In-plane stress of BaNi2As2 (C2/m) as a function of biaxial strain in the (001) plane

For BaNi2As2 (C2/m), the biaxial strain in the (001) plane is sought that gives an in-plane stress of −1.17 GPa to within 0.20 GPa. Each setting is evaluated with PBE in VASP 6.6.1. Calculations are available only at -2, -1, +1 and +2 %, so the question can be answered only for these settings.

At +2 %, the initial calculation yields 2.29 GPa.
As the result is too high and more stretching needs more tensile stress, the search moves to +1 %. That run gives 1.09 GPa.
A linear estimate based on the last two results gives about −0.9 %. At −1 %, the nearest available setting, the value is −1.25 GPa.
The result is close enough to the target value of −1.17 GPa, so the search ends after three runs.